# Density of states near the Fermi level among crystals of space group I4/mmm that contain nitrogen

For 15 crystals of space group I4/mmm that contain nitrogen, the density of states near the Fermi level is calculated successively with LDA in Quantum ESPRESSO until one is found with a value of 0.29 states/eV per atom, within 0.02 states/eV per atom.

Earlier calculations provide the volume per atom of each candidate, as listed in the following table.

| candidate | volume per atom (Å³) |
|---|---|
| W4N3 | 10.8 |
| HfTi2CN2 | 10.1 |
| Hf4NbN5 | 11.0 |
| ZrTi4N5 | 9.7 |
| YSc2N3 | 12.0 |
| Hf4TiN5 | 10.8 |
| ZrHf4N5 | 11.2 |
| Nb4N3 | 11.5 |
| Ti2VCN2 | 8.9 |
| HfNb2CN2 | 10.8 |
| Mo4N3 | 10.6 |
| Zr2HfCN2 | 11.7 |
| ZrTi2N3 | 10.1 |
| Ti2MoCN2 | 9.4 |
| Ti2Nb2CN3 | 9.9 |

Earlier results for crystals of space group I4/mmm that contain nitrogen show that those with a larger volume per atom mostly have a lower density of states near the Fermi level, and this tendency guides the choice of candidates. The first candidate is Zr2HfCN2, and its density of states near the Fermi level comes out at 0.25 states/eV per atom. Because this value is below the target, the next calculation concerns ZrHf4N5, whose volume per atom is smaller, at 11.2 Å³. It returns 0.30 states/eV per atom. This crystal is therefore the one sought, and the search concludes.